Of 14 sheets that contain sulfur, one was sought with an electron affinity of 5.461 eV, within 0.060 eV. The electron affinity was calculated candidate by candidate, using LDA in SIESTA. The crystal structures had been relaxed with r2SCAN+D3(BJ) before these calculations. Earlier calculations had given the band gap for every candidate. These values are listed below.

| candidate | form | band gap (eV) |
|---|---|---|
| PtSn2S6 | 2 layers | 1.37 |
| MoSeS | 2 layers | 1.27 |
| Sn3Se2S4 | 2 layers | 0.84 |
| In6Se5S | single layer | 1.55 |
| In2SeS | 2 layers | 1.11 |
| Sb2S3 | 2 layers | 1.16 |
| WSeS | 2 layers | 1.36 |
| ZrS2 | 2 layers | 0.99 |
| ZrHfS4 | 3 layers | 0.98 |
| Zr2HfSnS8 | single layer | 0.78 |
| W2Se3S | single layer | 1.66 |
| Pt2Se3S | single layer | 1.39 |
| WMoSe2S2 | single layer | 1.54 |
| Sb4Se3S3 | 2 layers | 0.90 |

For sheets that contain sulfur, earlier results showed band gap and electron affinity moving in opposite directions: where the band gap was larger, the electron affinity was mostly smaller. The candidates were chosen accordingly.

The first crystal calculated was WMoSe2S2, with a result of 4.262 eV. Result too low. Moved to a smaller band gap with ZrHfS4 (0.98 eV): 5.580 eV. A linear estimate gave a band gap of about 1.03 eV for the target. Among the remaining crystals, ZrS2 (0.99 eV) came nearest. It gave 5.490 eV. The value fell within the tolerance, so the search ended with this crystal.